The aim was a Fermi velocity of 6.507 ×10⁵ m/s for TaMo (Cmmm), within 0.007 ×10⁵ m/s, by adjusting the shear strain between [100] and [010]. All runs were PBEsol calculations in Elk. I should mention that the crystal structures were relaxed beforehand with PBE, not with the method used here. I should mention that I'm limited to 0, +1.2, +2.4 and +3.6 %, and runs at any other setting aren't possible.

A first calculation at +3.6 % came out at 6.581 ×10⁵ m/s. The first run used a setting at one end of the range, and its result was too high. That leaves only the settings on one side, so I tried +1.2 % next, which gave 6.492 ×10⁵ m/s. Since the target falls between what +1.2 % and +3.6 % gave, I did a run at +2.4 %, which lies between the two, and got 6.527 ×10⁵ m/s. So the search ends without a match. The target, 6.507 ×10⁵ m/s, falls between the results for the neighbouring settings +1.2 % and +2.4 %, and neither is within the tolerance. The closest result is 6.492 ×10⁵ m/s, for +1.2 %. On a straight line between the two, the target would be met at about +1.7 %.